The in-plane stress of Al2O3 (R-3c) is to reach 14.12 GPa, within 2.00 GPa, by choice of the biaxial strain in the (0001) plane. Runs use PBE+D3(BJ) in SIESTA. The available settings are limited to -3, -1.5, +1.5 and +3 %.

Starting at -1.5 % gives -8.39 GPa. So far the result is too low, and because more stretching needs more tensile stress, the search moves to +3 %: 14.45 GPa. This is within the tolerance. The search is complete after two runs. Between the runs, 14.12 GPa is reached at about +2.93 % by interpolation.